### Tuning the density of states near the Fermi level of MnCo (CsCl type) by thickness of a film with (110) faces

Task: find the thickness of a film with (110) faces at which MnCo (CsCl type) has a density of states near the Fermi level of 1.17 states/eV per atom ± 0.01 states/eV per atom, using PBEsol in SIESTA. No setting other than 4, 6, 7.9 and 9.9 Å can be run.

The first run, at 6 Å, gives 1.19 states/eV per atom.

The result is above the target, and the direction to move is not yet known. A run at 7.9 Å gives 1.17 states/eV per atom.

The result is close enough to 1.17 states/eV per atom, and the search ends here.